We sought the pressure at which the density of In7Cu2Ag2Au (P2) reaches 9.58 g/cm³, within 0.03 g/cm³, using PET-OMAD-S calculations in UPET. Runs can be carried out only at 0, 2, 4 and 6 GPa, with no intermediate settings.

We began at 6 GPa, which yields 9.98 g/cm³.

With the current value too high, the choice of the next setting follows from the fact that pressure raises the density. Accordingly, 2 GPa is calculated next and yields 9.56 g/cm³. The value is within the tolerance, which ends the search.